## Band gap of InSe (R3m) as a function of share of In replaced by Ga

The question is what share of In replaced by Ga brings the band gap of InSe (R3m) to 1.323 eV, give or take 0.030 eV. It is settled by HSE06+D3(BJ) calculations in VASP. The structures had been relaxed beforehand with PBE+D3(BJ). The available settings are 0, 25, 50, 75 and 100 %, and no others.

First run at 25 %: the result is 1.064 eV. That is too low, and one run does not show which way to go. A second run at 0 % gives 1.026 eV.

Further from the target than before. Reversing direction, the run at 50 % gives 1.221 eV. A straight line through the two latest points meets the target at roughly 76 %. Next is 75 %, the nearest available, giving 1.386 eV. Closest result: 75 %, at 1.386 eV. It is still outside the tolerance. The target of 1.323 eV falls between the results for the neighbouring settings 50 % and 75 %, and a straight line between them reaches it at about 65 %. No setting fits.